**Minimum direct gap of LiCl (rock salt) as a function of pressure**

The aim is to find the pressure for which LiCl (rock salt) has a minimum direct gap of 9.261 eV, with a tolerance of 0.040 eV. Each run is a calculation with PBE0 in PySCF 2.15.1. The crystal structures were relaxed beforehand with a different method, r2SCAN. Calculations are available only at the following settings: 0, 1.5, 3, 4.5 and 6 GPa.

The first run, at 6 GPa, gives 9.437 eV. With the first run at the edge of the range and its value too high, there is just one direction left. We continue with 4.5 GPa and obtain 9.246 eV. This meets the target within the tolerance. In total the search took two runs.